Control of volume per atom in CdS (zinc blende) by biaxial strain in the (111) plane

Using Stillinger-Weber in LAMMPS, runs at several settings of the biaxial strain in the (111) plane are made until the volume per atom of CdS (zinc blende) lies within 0.10 Å³ of 24.60 Å³. The available settings are limited to -1.5, 0, +1.5 and +3 %.

The first run, at 0 %, gives 24.83 Å³.

It is known that stretching a crystal usually gives it more volume. With the value so far too high, the search moves to -1.5 %, which yields 24.27 Å³.

Since 24.60 Å³ falls between the results for the neighbouring settings -1.5 % and 0 %, and neither result is within the tolerance, no setting is accepted. The closest is 0 %, with 24.83 Å³. A straight line through both results meets the target at about -0.6 %.